We search 12 crystals of space group C2/c for one with a refractive index of 2.159. A deviation of up to 0.030 is accepted. Each candidate is calculated in turn with PBEsol in the unnamed plane-wave code.

The minimum direct gap of every candidate is known from earlier calculations. It is shown below.

\begin{tabular}{lr}
\hline
candidate & minimum direct gap (eV) \\
\hline
CaZnSi2O6 & 4.239 \\
CaCdSi2O6 & 3.801 \\
LaNbO4 & 3.811 \\
LiNbO3 & 3.667 \\
ThTi2O6 & 3.372 \\
YTaO4 & 4.174 \\
BiO2 & 1.315 \\
KSbS2 & 1.466 \\
Ca2VN3 & 1.829 \\
CaMgSi2O6 & 5.072 \\
Ta2O5 & 3.354 \\
YNbO4 & 3.746 \\
\hline
\end{tabular}

Among crystals of space group C2/c, a larger minimum direct gap mostly goes with a lower refractive index. Earlier results show this. We use it to choose the next candidate.

1. The first candidate is LaNbO4. Its refractive index comes out at 2.221.
2. The value is too high. We therefore choose a crystal with a larger minimum direct gap. That crystal is YTaO4, with 4.174 eV. It gives 2.168.

This is within the tolerance of the target. This crystal is the one we were looking for.